Search over biaxial strain in the (001) plane for a target volume per atom in AlGaSe3 (C2/m)

At which biaxial strain in the (001) plane does the volume per atom of AlGaSe3 (C2/m) come to 22.7 Å³, within 0.1 Å³? We answer this with PBE runs in VASP. The setup allows runs at -1, 0, +1 and +2 % and at no other settings.

We begin with 0 %, which yields 23.1 Å³. So far the value is too high, and stretching a crystal usually gives it more volume. This points to -1 % as the next setting. It gives 22.7 Å³. This is within the tolerance, so the search stops here.